At which biaxial strain in the (010) plane does the volume per atom of TaNb5AsP5 (Cm) reach 16.136 Å³, within 0.030 Å³? We answer this with PBEsol calculations in GPAW. The available settings are 0, +0.75, +1.5 and +2.25 %. Runs at any other setting are not possible.

The first run, at 0 %, gives 15.794 Å³.
The last run gives a value that is too low. The next setting follows from the fact that stretching a crystal usually gives it more volume. It is +1.5 %, and it gives 16.073 Å³.
The step helped, but too little. A run further on, at +2.25 %, gives 16.212 Å³.
So none of the available settings works. The results for the neighbours +1.5 % and +2.25 % enclose 16.136 Å³, yet both lie outside the tolerance. The nearer one is +1.5 %, with 16.073 Å³. A straight line through both results reaches 16.136 Å³ near +1.84 %.